Setting the volume per atom of TaNbV2Si4 (Pmmm) through the pressure

Which pressure brings the volume per atom of TaNbV2Si4 (Pmmm) to 13.8 Å³ within 0.1 Å³? PBEsol runs in GPAW 26.7.0 decide it. Choice of setting is restricted to 0, 4, 8 and 12 GPa.

First run at 0 GPa: 14.1 Å³. The value is too high. Since pressure lowers the volume per atom, the next setting is 8 GPa, which gives 13.6 Å³.

A straight line through the last two results points to about 4.8 GPa. 4 GPa is the nearest setting and gives 13.8 Å³. The target of 13.8 Å³ is met within tolerance, so the search stops here.